The question now is which of 16 crystals of space group C2/m that contain selenium has a minimum direct gap of 1.25 eV, to within 0.04 eV. I calculate the minimum direct gap with rev-vdW-DF2 in VASP 6.6.1, one candidate at a time. From earlier calculations I already know the volume per atom of each candidate:

```
candidate	volume per atom (Å³)
Mo2SeS3	18.551
Sn3Se2S4	24.161
GeSnBi4Se8	27.862
GePSe3	25.476
Sc4Te3Se3	27.091
W2TeSe3	21.845
Bi6Te7Se2	33.661
AlSe	25.744
Sc6Te7Se2	28.591
WMoTeSe3	21.786
Sn2SeS3	23.968
PtSnSe3S	22.797
Ga2SeS	23.446
TeSe2	31.951
Pb2TeSe	31.357
Sn3Se4S2	25.305
```

Earlier results tell me that, for crystals of space group C2/m that contain selenium, the minimum direct gap mostly goes down when the volume per atom goes up. This guides which candidate I try next.

1. The first candidate is Ga2SeS. It gives 0.94 eV.
2. Too low, then. I move to WMoTeSe3, whose volume per atom is smaller at 21.786 Å³, and get 1.05 eV.
3. Drawing a straight line through the two latest points, I expect the target at a volume per atom of about 18.768 Å³. I take Mo2SeS3, at 18.551 Å³, the nearest one left, and obtain 1.41 eV.

So the search finds nothing. My results, read together with the rule behind the search, put the wanted volume per atom between 18.551 Å³ and 21.786 Å³, yet I have no untried candidate in that range. For reference, the closest value was the one for Mo2SeS3, 1.41 eV.